In this example we wanted to know at which biaxial strain in the (0001) plane the volume per atom of Ti3Nb2V2N7 (R3m) reached 9.691 Å³, within 0.010 Å³. We answered this with r2SCAN calculations in VASP 6.6.1. We could only run calculations at 0, +0.75, +1.5 and +2.25 %, so we limited the search to these settings.

As a starting point we chose 0 %. The result was 9.622 Å³. At this point the value was too low. We knew that stretching a crystal usually gives it more volume, so we chose +1.5 % as the next setting, on the side that this pointed to. It gave 9.770 Å³. We drew a straight line through the last two results. It crossed the target at about +0.70 %, so we ran the nearest available setting, +0.75 %, and got 9.696 Å³. That result fell within the tolerance of the target, and we ended the search after three runs.